For GaAlN2 (P3m1), I searched for the biaxial strain in the (0001) plane that gives a band gap of 2.409 eV, within 0.020 eV. The runs used PBEsol in Quantum ESPRESSO. At the moment the only settings I can compute are -3, -1.5, 0, +1.5 and +3 %.

I started at 0 %. That gives 2.832 eV. That lies above the target. A second run at -1.5 % was needed to find the direction. It gives 2.889 eV.

The result moved away from the target. The next run, at +3 % on the other side, gives 2.417 eV. That is within the tolerance, so the search stops here.